**Picking out a crystal of wanted minimum direct gap from crystals of space group P3m1**

Among 10 crystals of space group P3m1, we look for a minimum direct gap of 0.89 eV within 0.08 eV. Candidates are run one after another with LDA in Quantum ESPRESSO.

From earlier calculations, the volume per atom of every candidate is already known:

| candidate | volume per atom (Å³) |
|---|---|
| GaBSbP | 18.5 |
| YScInN3 | 12.3 |
| ScInN2 | 14.3 |
| ScAlN2 | 11.9 |
| Ga2InN3 | 12.3 |
| Al2InAsP2 | 22.3 |
| BaZn2AsP | 21.7 |
| ScGaN2 | 12.4 |
| Cd6SeS5 | 24.5 |
| ZnCdTe2 | 30.0 |

Guiding the search is a trend seen earlier in crystals of space group P3m1, whose members with a larger volume per atom mostly show a smaller minimum direct gap.

A first run on ScInN2 yields 1.56 eV. Above target, so we choose a larger volume per atom. GaBSbP (18.5 Å³) gives 0.88 eV. This crystal is the one sought, so the search ends after two runs.